The biaxial strain in the (0001) plane is sought at which LaYO3 (P3m1) has a minimum direct gap of 4.514 eV, with a tolerance of 0.010 eV. Calculations with TPSS in Quantum ESPRESSO 7.5 decide the question. The atomic positions and cell shapes come from an earlier relaxation with PBEsol. The set of permitted settings is restricted to 0, +1, +2 and +3 %.

Starting at 0 %, the result is 4.607 eV. With +1 %, the next run gives 4.550 eV. This setting was chosen because the first run, made at the outermost available setting, gave a value above the target, which leaves settings on one side only. From the last two runs a linear estimate gives about +1.6 %, so the next run is at +2 %, the nearest setting to it. It returns 4.477 eV. The search ends without a setting within the tolerance. The neighbouring settings +1 % and +2 % give results on either side of 4.514 eV. The nearest result is that of +1 %, 4.550 eV. A straight line between the two results gives the target at approximately +1.5 %.